At which biaxial strain in the (010) plane does the in-plane stress of WMo (Cmmm) come to 4.8 GPa, within 1.0 GPa? Calculations with PBE in CP2K answer this. The available settings are limited to -2, -1, +1 and +2 %, and no runs are possible between or beyond them.

Starting at -1 %, the calculation gives -5.1 GPa. With the result too low, the choice of the next setting follows from the fact that more stretching needs more tensile stress. Running +2 % gives 8.7 GPa.

The straight line through the last two points crosses the target at about +1.2 %. Running at +1 %, the closest available setting, gives 4.6 GPa. That is within the accepted range of the target, so the search finishes here.

The following table gives each run in turn, in the same order as the calculations were done.

| strain (%) | in-plane stress (GPa) |
|---|---|
| -1 | -5.1 |
| 2 | 8.7 |
| 1 | 4.6 |